What we set out to find was the biaxial strain in the (001) plane that brought the strain normal to the plane of Nb (bcc) to -0.938 % within 0.200 %, using PBEsol calculations in Quantum ESPRESSO. Only the settings -1.5, -0.75, +0.75 and +1.5 % are admissible for the calculations.

At -0.75 %, the starting point, the calculation gave 0.784 %. At this point the value was too high. We knew that a crystal that is stretched in a plane usually gets thinner across it, so we moved to +1.5 %, which gave -1.716 %. A straight line through the last two runs reached the target at about +0.80 %. The nearest setting available was +0.75 %, and it gave -0.801 %. So we had hit the target within the tolerance and stopped.